## A crystal with a chosen ionisation energy among films that contain gallium

Which of these 13 films that contain gallium comes to an ionisation energy of 6.1 eV, within 0.1 eV? Each is calculated in turn with PBEsol using VASP 6.6.1. The candidates and their mean nearest-neighbour distances, as found in earlier calculations, are these:

| candidate | crystal structure | film | mean nearest-neighbour distance (Å) |
|---|---|---|---|
| Al2GaSb3(010) | Cm | 19.6 Å | 2.651 |
| AlGa2P2N(11-20) | P3m1 | 7.3 Å | 2.115 |
| GaAlN2(11-20) | R-3m | 7.3 Å | 1.980 |
| Al2GaP2N(100) | Imm2 | 3.6 Å | 2.075 |
| AlGa4P5(100) | I-4m2 | 7.7 Å | 2.331 |
| AlGa3Sb4(010) | Cm | 8.7 Å | 2.645 |
| GaIn4As2P3(11-20) | R3m | 8.3 Å | 2.501 |
| InGaZnO4(11-20) | R3m | 8.3 Å | 1.946 |
| GaP(11-20) | wurtzite | 3.8 Å | 2.281 |
| Al3Ga5In2N10(11-20) | – | 8 Å, In at the surface | 1.900 |
| GaTlTe2(101) | I4/mcm | 5.3 Å | 2.790 |
| GaIn3P4(010) | Cm | 10.2 Å | 2.436 |
| AlGa2InP4(010) | Cm | 3.9 Å | 2.314 |

Previous work on films that contain gallium shows that their mean nearest-neighbour distances and ionisation energies mostly move in opposite directions, which guides the selection.

Starting with GaIn3P4(010), we obtain an ionisation energy of 5.3 eV. This is too low, so a crystal with a smaller mean nearest-neighbour distance is next: InGaZnO4(11-20), with 1.946 Å. It gives 6.1 eV. The search stops here, since this crystal meets the requirement. It took two runs.